Which of 12 crystals that contain lanthanum has a longitudinal speed of sound of 6.4 km/s, within 0.1 km/s? To find out, we run PET-OMat-S calculations in UPET 0.3.1, one candidate per run. From earlier calculations we already know the mean nearest-neighbour distance of each candidate:

| candidate | structure | mean nearest-neighbour distance (Å) |
|---|---|---|
| La2AlGaNi8 | P-6m2 | 2.53 |
| La2Ni2Sn | P4/mbm | 2.81 |
| LaGa5Ir | P4/mmm | 2.75 |
| LaCoNiGe2 | P4/mmm | 2.55 |
| LaY3Al8 | I-42d | 2.95 |
| LiLaCdP2 | Pmmm | 2.65 |
| LaAl2 | cubic Laves | 3.05 |
| LaFe3Si2 | P6/mmm | 2.49 |
| La2ZnAu | P4/mmm | 3.26 |
| LaAlO3 | R-3c | 2.04 |
| La2ZnAg | P4/mmm | 3.26 |
| La3InC | Pm-3m | 2.84 |

So for crystals that contain lanthanum, earlier results say the mean nearest-neighbour distance and the longitudinal speed of sound mostly move in opposite directions. A larger mean nearest-neighbour distance tends to mean a lower longitudinal speed of sound, and we pick on that basis.

Our first calculation is for La2AlGaNi8, which comes to 5.0 km/s.

This undershoots. The search turns to LaAlO3, whose mean nearest-neighbour distance is smaller at 2.04 Å. The result is 7.2 km/s.

The result exceeds the target, and the search turns to a larger mean nearest-neighbour distance. The choice is LaFe3Si2, at 2.49 Å, which yields 5.4 km/s.

Between 2.04 Å and 2.49 Å: that's the mean nearest-neighbour distance the wanted crystal should have, judging by the results and the rule we followed. Unfortunately, none of the untried candidates has a mean nearest-neighbour distance in that interval, so there's nothing left to pick. Of the three runs we made, the one that got nearest was for LaAlO3, at 7.2 km/s.